# Finding the biaxial strain in the (001) plane at which Rb2Se (antifluorite) reaches a set volume per atom

For Rb2Se (antifluorite) I look for the biaxial strain in the (001) plane that brings the volume per atom to 43.110 Å³, give or take 0.100 Å³, using PBEsol in Quantum ESPRESSO 7.5. The settings available to me are -1.2, 0, +1.2 and +2.4 %, and no others.

The first setting I try is 0 %. Result: 41.844 Å³.

The last result is too low, and stretching a crystal usually gives it more volume. I therefore chose +2.4 % as the next setting. Result: 43.145 Å³.

That is within the tolerance, so I stop here after two runs.

By interpolation between runs, I put the exact crossing of 43.110 Å³ at about +2.34 %.